# Searching crystals that contain aluminium for a target band gap

One candidate at a time, LDA calculations in GPAW 26.7.0 with local orbitals give the band gap of 12 crystals that contain aluminium, with the aim of reaching 0.490 eV within 0.100 eV. The candidates are listed below together with their known mean atomic masses.

```
candidate    structure  mean atomic mass (u)
AlGa2In3Sb6         Pm                 103.5
GaAlSb2             Cm                  85.1
ZnAlGaS4           I-4                  41.5
Al2InBP4            Pm                  37.9
ZnAlBiS4           I-4                  61.4
Al2InBAs4           Pm                  59.9
ZnAlInS4           I-4                  47.9
ZnAlBS4            I-4                  33.1
GaAl3As4            Cm                  56.3
AlGa3Sb4          Pmm2                  90.4
AlGa3In2Sb6         Pm                  99.7
AlGa3Sb4          Amm2                  90.4
```

Since earlier results for crystals that contain aluminium show that those with a higher mean atomic mass mostly have a smaller band gap, the mean atomic mass of each candidate offered a guide to where its band gap would lie.

AlGa2In3Sb6 is calculated first. Its band gap is 0.000 eV. The result is too low. Turning to a lower mean atomic mass, the next candidate is AlGa3Sb4 (Pmm2) (90.4 u), which gives 0.391 eV. The search ends here, as this crystal is the one that was looked for.